**Search among crystals of four elements for a target formation energy**

Among 12 crystals of four elements, a crystal with a formation energy of −1.63 eV/atom, to within 0.10 eV/atom, was sought. Candidates were calculated one after another with PBE, using GPAW.

The table below gives the known mean atomic mass of each candidate.

| candidate | mean atomic mass (u) |
|---|---|
| CsNaCd8Sb6 (Pmmm) | 111.61 |
| Ti3Co3SiGe2 (P-62c) | 54.86 |
| La2AlRuO6 (P4/mmm) | 50.19 |
| Fe3W2MoGe2 (Pmmm) | 97.05 |
| K4Si9Sn3P12 (Pm) | 40.61 |
| MgSn2Se2S (P-3m1) | 75.29 |
| MgHfCu2O4 (P-6m2) | 49.24 |
| Zn4TeSeS2 (P3m1) | 66.53 |
| Rb2CaZnBr6 (Fm-3m) | 75.58 |
| Cs4Ag2BiSb (Amm2) | 134.76 |
| HfTiNb2O8 (Cmm2) | 45.01 |
| Sr2TiSnO6 (P4/mbm) | 43.78 |

Earlier work on crystals of four elements had shown a general tendency for a higher mean atomic mass to accompany a higher formation energy, and the search followed this tendency. The search began with Cs4Ag2BiSb, which gave a formation energy of −0.38 eV/atom. To lower the result, a candidate with a lower mean atomic mass was selected, namely Fe3W2MoGe2 (97.05 u). It gave 0.15 eV/atom. The result for Fe3W2MoGe2 moved away from the target, contrary to the rule of thumb, which showed that the mean atomic mass was not the only factor. As the value exceeded the target, the next candidate was HfTiNb2O8, whose mean atomic mass was lower at 45.01 u. The result was −2.85 eV/atom. By a linear estimate from the two latest results, the target corresponds to a mean atomic mass of about 66.17 u. The closest remaining candidate, Zn4TeSeS2 at 66.53 u, yielded −0.65 eV/atom. A linear estimate based on the last two results gave a mean atomic mass of about 56.94 u. The candidate Ti3Co3SiGe2, with 54.86 u, was closest and resulted in −0.65 eV/atom. Being too high, the result led to the choice of MgHfCu2O4, a crystal with a lower mean atomic mass of 49.24 u, which yielded −1.66 eV/atom. With this result the search was complete, as the crystal met the target.